For BiSbTe3 (single layer), the ionisation energy depends on the biaxial strain in its plane. The aim is an ionisation energy of 5.34 eV, within 0.02 eV. We calculate it with LDA in GPAW. Runs are possible at 0, +1.5, +3 and +6 %, and at no other setting.

The first setting is 0 %. It gives 5.25 eV.

The value from the first run is too low. That run used the outermost setting, so nothing lies further in that direction. We therefore turn to +1.5 %, and obtain 5.35 eV. That value falls within the tolerance, and the search stops here.